The task is to find, among 13 crystals that contain magnesium, a crystal with an effective electron mass of 0.069 mₑ, within 0.010 mₑ. Candidates are calculated one after another with PBEsol in the unnamed code.

Earlier calculations give the band gap for each candidate, as shown below.

\begin{tabular}{lr}
\hline
candidate & band gap (eV) \\
\hline
MgGeO3 (R-3) & 3.919 \\
Mg4SiGeSn2N8 (P1) & 2.038 \\
MgWO4 (P2/c) & 3.368 \\
Mg2ZnHgS4 (Cm) & 1.207 \\
MgZn4O5 (Imm2) & 1.009 \\
MgAl2SnO6 (R32) & 1.600 \\
Sr2MgTeO6 (Fm-3m) & 2.571 \\
Mg2Cd2Se3S (Cm) & 1.432 \\
MgCd2HgSe4 (I-42m) & 0.605 \\
Ca2MgTeO6 (Fm-3m) & 2.895 \\
Mg2AlAuTe4 (I-42m) & 1.145 \\
Mg2ZnCd2Te5 (R3m) & 1.042 \\
CaMg2ZnCd2Se6 (Cm) & 1.453 \\
\hline
\end{tabular}

The choice is guided by earlier results for crystals that contain magnesium, which show that those with a larger band gap mostly have a larger effective electron mass. Starting with Mg2AlAuTe4, the effective electron mass is found to be 0.114 mₑ. The value is above the target, which points to a smaller band gap. Accordingly, MgZn4O5 (band gap 1.009 eV) is calculated and gives 0.185 mₑ. Against expectation, the result for MgZn4O5 is further from the target than before. Other factors besides the band gap must play a role. We continue. Since the value lies above the target, MgCd2HgSe4 follows, with its smaller band gap of 0.605 eV. It yields 0.067 mₑ. With this value the target of 0.069 mₑ is met within the tolerance, and this crystal is taken as the one sought.